The question is which shear strain between [11-20] and [0001] brings the minimum direct gap of SiC (P6_3mc) to 3.01 eV, within 0.01 eV. Calculations with PBE in GPAW answer it. The available settings are 0, +1.8, +3.6 and +5.4 %. No others can be run.

Run one is at 0 %. It gives 3.12 eV. The first setting lay at the edge of the range. The resulting value was too high. The search could only continue in one direction. It continued with +1.8 %. The value there is 3.11 eV. The last step helped but fell short. At +3.6 %, further along, the result is 3.07 eV. Fitting a straight line to the last two points puts the target at about +6.3 %. The run at +5.4 %, the nearest option, gives 3.01 eV. The value falls inside the tolerance. The search took four runs in all.